# Matching a wanted volume per atom for TiSiO4 (Cmmm) by adjusting the strain along [100] under uniaxial stress

The task is to find the strain along [100] under uniaxial stress that puts the volume per atom of TiSiO4 (Cmmm) at 9.287 Å³, with a tolerance of 0.004 Å³. We calculate with rigid-ion Morse, using LAMMPS 22 Jul 2025. The available settings are -2.25, -1.5, -0.75 and 0 %. There are no runs at any other setting.

Starting point: 0 %, which gives 9.369 Å³. We know that stretching a crystal usually gives it more volume. With the current value too high, that points to −0.75 %, and the run there gives 9.340 Å³. On a straight line through the last two results, the target sits at about −2.12 %. At −2.25 %, the nearest setting, we get 9.285 Å³. This lies within the tolerance of the target, and the search is done.